Finding a crystal with a given formation energy among crystals that contain caesium

We want to find, among 10 crystals that contain caesium, one with a formation energy of -2.236 eV/atom, give or take 0.060 eV/atom. Candidates are calculated one after another with PBE+U in VASP 6.6.1. We already have the volumes per atom of all the candidates from earlier work:

| candidate | structure | volume per atom (Å³) |
|---|---|---|
| CsCrNiF6 | Imma | 15.9 |
| Cs2TiNi3F12 | R-3m | 16.2 |
| Cs2Mn3SnF12 | R-3m | 19.0 |
| Cs4K2Fe2O5 | P4_2/mnm | 25.7 |
| Cs4FeO3 | P-1 | 28.2 |
| Cs4MnSn2O7 | P-1 | 26.2 |
| CsScMnF6 | Imma | 18.5 |
| Cs4MgFe3F12 | R-3m | 17.1 |
| CsCoW2O8 | P-1 | 19.9 |
| CsFeHgF6 | Imma | 18.4 |

The choice is guided by earlier results for crystals that contain caesium, in which candidates with a larger volume per atom mostly have a higher formation energy. Starting with Cs4K2Fe2O5, the result is -1.399 eV/atom. Too high, then, so we look for a smaller volume per atom and pick Cs2Mn3SnF12 (19.0 Å³). The result is -2.988 eV/atom. This is below the target, so we move to a crystal with a larger volume per atom, namely CsCoW2O8 (19.9 Å³), which gives -1.959 eV/atom. Outcome: no match. The volume per atom being sought should lie between 19.0 Å³ and 19.9 Å³, judging by the results and the rule behind the search, yet no untried candidate has a volume per atom in that interval. The best we managed was -1.959 eV/atom, for CsCoW2O8.